The pressure at which the lattice parameter a of Li2NbBiO6 (P4/m) reaches 5.4729 Å, within 0.0090 Å, is sought by calculations with r2SCAN in the unnamed plane-wave code. Runs are possible only at the following settings: 0, 4, 8 and 16 GPa.

The search is started at 4 GPa, where 5.4243 Å is obtained.

The value obtained so far is too low. Since pressure usually shortens the lattice parameters, 0 GPa was run next, and 5.4791 Å was obtained.

The target of 5.4729 Å is thereby met within the tolerance. No further runs are needed.